The goal is the strain along [001] under uniaxial stress that brings the volume per atom of FeSn2 (I4/mcm) to 18.666 Å³, within 0.010 Å³. We calculate with SevenNet-0 in SevenNet 0.13.0. A run is possible at -2, -1, 0, +1 and +2 %, and at no setting in between or beyond.

At 0 %, the first calculation yields 18.617 Å³. So far the result is too low. Because stretching a crystal usually gives it more volume, the next run uses +2 % and obtains 18.726 Å³. From a linear estimate through the last two points, the target lies near +0.9 %. We take +1 %, the nearest setting, and get 18.669 Å³. The target, 18.666 Å³, is reached within the tolerance, and the search stops.